The question for ScTaPb2O6 (Amm2) is at which strain along [001] under uniaxial stress its transverse strain reaches 0.221 %, within 0.020 %. We are answering it with PBEsol calculations in the unnamed plane-wave code. For now, the set of settings we can run is limited to -1, -0.5, +0.5 and +1 %.

At +1 %, the starting point, the result is -0.204 %. So far the result is too low. Since a crystal that is stretched in one direction usually shrinks across it, we moved to -0.5 % next, and that gave 0.111 %. The linear estimate from the two most recent runs is about -1.02 %, so we went to the nearest available setting, -1 %. That gives 0.222 %. With that inside the tolerance, we can stop. The search used three runs altogether.